# Finding the share of Pb replaced by Sn at which PbTe (rock salt) reaches a chosen lattice parameter a

Suppose we need PbTe (rock salt) with a lattice parameter a of 6.324 Å, within 0.008 Å. Which share of Pb replaced by Sn achieves this? Calculations with PET-OMAD-S in UPET will tell. Calculations are available only at the following settings: 0, 25, 50, 75 and 100 %.

A first calculation at 50 % returns 6.370 Å. This is too high. With one point we cannot tell which way to go, so a second run is made at 75 %. It gives 6.327 Å. We have reached the target of 6.324 Å within the tolerance, so we stop.